## TiGa3 (I4/mmm): adjusting biaxial strain in the (100) plane to reach a given volume per atom

At what biaxial strain in the (100) plane does the volume per atom of TiGa3 (I4/mmm) reach 15.199 Å³, within 0.020 Å³? We answer this with PBEsol calculations in GPAW 26.7.0. Only -0.8, 0, +0.8 and +1.6 % can be used as settings for the runs.

At +0.8 % the result is 15.507 Å³. The value so far is too high. Since stretching a crystal usually gives it more volume, the next run uses 0 %, which gives 15.350 Å³.

A straight line through the last two runs reaches the target at about -0.77 %. The nearest available setting is -0.8 %, which gives 15.195 Å³. This is close enough to 15.199 Å³, and the search ends after three runs.